# A chosen Debye temperature sought among crystals that contain niobium

A crystal with a Debye temperature of 654.6 K, within 10.0 K, was sought among 10 crystals that contain niobium. The Debye temperature was calculated for one candidate after another with MACE-MPA-0 in MACE 0.3.16. The volume per atom of each candidate is known from earlier calculations and is listed below.

```
candidate,volume per atom (Å³)
TiNb2SiC4 (P3m1),12.968
NbMo2Si5Ge (Cm),14.119
HfTiNb2Si4 (R3m),17.086
Na2TaNbO6 (P4/mmm),12.755
K6TaNbSe16 (C2),31.594
Ta2Nb2VC5 (R3m),10.904
NbCoCuAg (Pmmm),14.684
TaNbAs4 (Cm),18.143
Ta2NbV2CrC4 (Pm),11.351
Lu2TaNbO8 (Immm),13.026
```

The candidates were chosen with the help of earlier results for crystals that contain niobium, in which a larger volume per atom mostly goes together with a lower Debye temperature.

1. First, TaNbAs4 was calculated, with a result of 380.3 K.
2. To bring the result up, Ta2Nb2VC5 was taken next, as its volume per atom of 10.904 Å³ is smaller. It gave 655.5 K.

This crystal is therefore the one that was looked for, and the search was ended there.